Dependence of the density of H4SeCN2 (Pmc2_1) on pressure

The question addressed is at which pressure the density of H4SeCN2 (Pmc2_1) comes to 2.519 g/cm³, within 0.020 g/cm³. It is answered with r2SCAN+D3(BJ) calculations in the unnamed plane-wave code. No settings other than 0, 1, 2 and 3 GPa can be used for runs.

The search is started at 1 GPa, where 2.383 g/cm³ is obtained.

Because pressure raises the density, and the value so far is too low, the search was moved to 2 GPa. A value of 2.519 g/cm³ was found.

The tolerance is met, and the search is concluded after two runs.